We are given 10 crystals that contain indium and wish to find one whose effective electron mass lies within 0.010 mₑ of 0.221 mₑ. The effective electron mass is computed for a single candidate at a time, with r2SCAN in the unnamed plane-wave code. The table below gives the minimum direct gap of each candidate, taken from earlier calculations.

```
candidate	structure	minimum direct gap (eV)
Li2LuInO4	I-4m2	3.170
V3In3N8	P-6	0.995
Ga7InAs8	Pm	0.735
Mg2InCuS4	I-42m	1.528
ScInO3	Cm	3.158
In2Ag2TeSe3	C2	0.423
InSb2BrO4	P4/mmm	2.099
GaIn3N4	Cm	0.328
GaIn5SbP5	Pmm2	0.457
Ba3In2O6	I4/mmm	1.968
```

Among crystals that contain indium, a larger minimum direct gap has mostly gone with a larger effective electron mass in earlier results, and this guides which candidate to try.

We begin with Li2LuInO4, and its effective electron mass is found to be 0.386 mₑ. The result is above the target. The next candidate should have a smaller minimum direct gap, and ScInO3, at 3.158 eV, gives 0.349 mₑ. To bring the value down, we move to InSb2BrO4, whose minimum direct gap of 2.099 eV is smaller. Its result is 0.260 mₑ. A linear estimate from the last two results points to a minimum direct gap of roughly 1.635 eV. Among those not yet tried, Mg2InCuS4 lies nearest with 1.528 eV, and we obtain 0.228 mₑ. This is the crystal we were looking for, so the search ends here.